At which pressure does the volume per atom of AlCuAg (P3m1) equal 15.0 Å³, within 0.1 Å³? EAM calculations in LAMMPS are used to answer this. Runs are available at 0, 3, 6 and 9 GPa and at no intermediate or further settings.

A first run at 9 GPa results in 14.3 Å³.

Because pressure lowers the volume per atom, a value that is too low indicates which side to search. The next setting was 6 GPa, and the result was 14.7 Å³.

A straight line through the last two runs reaches the target at about 3.7 GPa. The nearest available setting is 3 GPa, which gives 15.0 Å³.

This meets the target within the tolerance. The search stops here, with three runs made in total.